Adjustment of pressure to a target linear thermal expansion coefficient at 300 K in Lu (hcp)

This section determines, by calculation with PET-OMAD-S in UPET 0.3.1, the pressure that gives Lu (hcp) a linear thermal expansion coefficient at 300 K of 9.15 ×10⁻⁶/K to within 0.06 ×10⁻⁶/K. At settings other than 0, 0.5, 1 and 1.5 GPa, no runs could be done.

The calculation at 0 GPa serves as a starting point and gives 9.96 ×10⁻⁶/K.

The first run was made at one end of the available range of settings, and its value was too high. Only settings on one side therefore remain, and the next run, at 0.5 GPa, gives 9.53 ×10⁻⁶/K.

A straight line fitted through the two latest points meets the target near 0.94 GPa. The closest setting available, 1 GPa, yields 9.13 ×10⁻⁶/K.

The deviation from the target is now within the tolerance, and the search is concluded.